The biaxial strain in the (0001) plane at which Li2TaNbO6 (R3) reaches a target minimum direct gap

To find the biaxial strain in the (0001) plane giving Li2TaNbO6 (R3) a minimum direct gap of 3.56 eV (tolerance 0.01 eV), a series of PBEsol calculations was carried out in VASP. The settings open to calculation are limited to -1.6, -0.8, 0, +0.8 and +1.6 %.

The first run, at -0.8 %, gives 3.54 eV. This lies below the target. To establish the direction, a second run is carried out at -1.6 %, which gives 3.56 eV. This lies within the tolerance, so the search ends here.